The question is which of 14 crystals that contain silver has a maximum zone-centre phonon frequency without LO shift of 347.45 cm⁻¹, within 20.00 cm⁻¹. We calculate the maximum zone-centre phonon frequency without LO shift one candidate at a time, with PBEsol in the unnamed plane-wave code. The table below gives the mean nearest-neighbour distance of the candidates, as found in earlier calculations.

| candidate | structure | mean nearest-neighbour distance (Å) |
|---|---|---|
| TaAg3 | Cu3Au type | 2.895 |
| In4NiAg | P4/mmm | 2.692 |
| Hf3Ag | Cu3Au type | 3.044 |
| BaAg2O2 | I4_1/amd | 2.154 |
| Li2CdAg | F-43m | 2.797 |
| NiAgRu2 | I4/mmm | 2.588 |
| NiAgIr2 | P4/mmm | 2.650 |
| Ag5BrCl4 | I4/mmm | 2.696 |
| ZnAg2GeTe2Se2 | P1 | 2.515 |
| Y2AgAuO4 | P-6m2 | 2.079 |
| AlCd2AgSe4 | I-42m | 2.488 |
| Cu3AgPt2 | P3m1 | 2.592 |
| GaAgO2 | R-3m | 2.017 |
| Li6ZnAg | R-3m | 2.748 |

Earlier results for crystals that contain silver show that those with a larger mean nearest-neighbour distance mostly have a lower maximum zone-centre phonon frequency without LO shift, and this guides the choice.

We start with Y2AgAuO4, which gives 667.82 cm⁻¹.

Since the value is too high, we pick a candidate with a larger mean nearest-neighbour distance. That is NiAgIr2, at 2.650 Å, which yields 239.30 cm⁻¹.

If we draw a straight line through the last two results, the target falls at a mean nearest-neighbour distance of roughly 2.506 Å. The closest candidate left is ZnAg2GeTe2Se2, at 2.515 Å, which yields 243.61 cm⁻¹.

That is too low, so we turn to a crystal with a smaller mean nearest-neighbour distance: AlCd2AgSe4, whose mean nearest-neighbour distance is 2.488 Å. It gives 341.13 cm⁻¹.

That matches the target of 347.45 cm⁻¹, so this crystal is the one sought.